I looked for the strain along [110] under uniaxial stress at which the minimum optical phonon frequency of PbTiO3 (P4mm) reaches 98.50 cm⁻¹, within 0.60 cm⁻¹, by calculating it with PET-OMat-S+D3(BJ) in UPET 0.3.1. Only -1.6, -0.8, 0, +0.8 and +1.6 % can be used as settings.

At 0 %, the first calculation yields 94.53 cm⁻¹. Because the result is too low and a single point gives no direction, the next run was at -1.6 %. It yields 98.81 cm⁻¹. This falls within the tolerance, which ends the search after two runs. Interpolated between the calculated points, the setting for exactly 98.50 cm⁻¹ is roughly -1.484 %.